The objective is a volume per atom of 15.997 Å³ for AuPt (R-3m), to within 0.020 Å³, by adjusting the biaxial strain in the (0001) plane. Each run is a PBEsol calculation in GPAW. Calculations are available only at the following settings: -1.6, -0.8, 0, +0.8 and +1.6 %.

A first calculation at 0 % yields 16.097 Å³.
The value so far is too high. Since stretching a crystal usually gives it more volume, the next run uses -1.6 %, which gives 15.902 Å³.
The linear estimate based on the last two runs is approximately -0.82 %. The closest setting that can be used is -0.8 %, and it yields 15.995 Å³.
This is within the tolerance of the target, and the search ends.